Among 10 crystals of four elements, the aim is to find one with a Young's modulus of 373.3 GPa, within 7.0 GPa, by calculating the Young's modulus with PET-OMAD-S in UPET 0.3.1 for one candidate after another.

Values of the formation energy for all candidates are available from earlier calculations and appear below.

```
candidate            formation energy (eV/atom)
Li4Mg4BiAs3 (P-43m)                      -0.644
Zn4TeSeS2 (Pm)                           -0.632
TaAl7Rh3W (P312)                         -0.382
ZnAlSbTe (R3m)                           -0.259
Y3Mg3CuAg2 (Amm2)                        -0.082
CaLiAlAg (F-43m)                         -0.163
Mg2AlCuSe4 (I-42m)                       -0.892
Zr2Hf2CN3 (Cmmm)                         -1.763
Nb2SbPS2 (Cm)                            -0.776
Al3Ga3InN7 (Cm)                          -0.867
```

Among crystals of four elements, a higher formation energy has mostly gone with a lower Young's modulus in earlier results, and this guides the search.

To begin with, Li4Mg4BiAs3 is calculated and yields 72.2 GPa. Next, because the value is too low, comes Zr2Hf2CN3, whose formation energy of -1.763 eV/atom is lower. Its result is 374.2 GPa. Since this is within the tolerance of the target value, this crystal is the one that was looked for, found after two runs.